For SrZrAl2O6 (R32), the question was at which pressure its mean nearest-neighbour distance would equal 1.941 Å, within 0.002 Å. It was answered with MACE-MPA-0 calculations run in MACE 0.3.16. Runs were possible only at 0, 4, 8, 12 and 16 GPa.

A first run was made at 16 GPa, giving 1.932 Å.

The value so far was too low. Since pressure usually brings the atoms closer together, the next run used 8 GPa, which gave 1.953 Å.

The straight line through the two latest points met the target at about 12.6 GPa. At 12 GPa, the nearest available setting, the result was 1.942 Å.

The result matched the target of 1.941 Å within the tolerance, and no further runs were made.